### Matching a wanted effective electron mass within crystals with the wurtzite structure

Which of these 10 crystals with the wurtzite structure has an effective electron mass of 0.17 mₑ, within 0.01 mₑ? The effective electron mass is calculated for one candidate at a time with LDA in CP2K. From earlier calculations, we already know the minimum direct gap of every candidate. The table lists them.

```
candidate	minimum direct gap (eV)
SiGe	0.593
ZnS	2.123
SiSn	0.314
CdSe	0.425
GaP	1.262
InP	0.567
SiC	3.986
MgO	3.228
CdS	0.928
MgS	3.065
```

Earlier results for crystals with the wurtzite structure show that those with a larger minimum direct gap mostly have a larger effective electron mass. We use this to choose the next candidate.

We start with CdS and get 0.10 mₑ.

That is too low, so next is a crystal with a larger minimum direct gap. This is ZnS, at 2.123 eV, and it gives 0.17 mₑ.

This is the crystal we were looking for, so the search stops here.